Adjusting biaxial strain in the (0001) plane to reach a set in-plane stress for SiC (P3m1)

Calculations with PET-OMat-S in UPET are used to find the biaxial strain in the (0001) plane at which the in-plane stress of SiC (P3m1) equals 8.310 GPa to within 0.900 GPa. Runs can only be made at the following settings: -1.5, -0.75, +0.75 and +1.5 %.

A first run at -0.75 % gives a value of -4.475 GPa. Status: the value is too low. It is known that more stretching needs more tensile stress. Setting +1.5 % lies on the side this indicates, and its result is 8.001 GPa. The search ends here, since the result is close enough to the target. Total: two runs.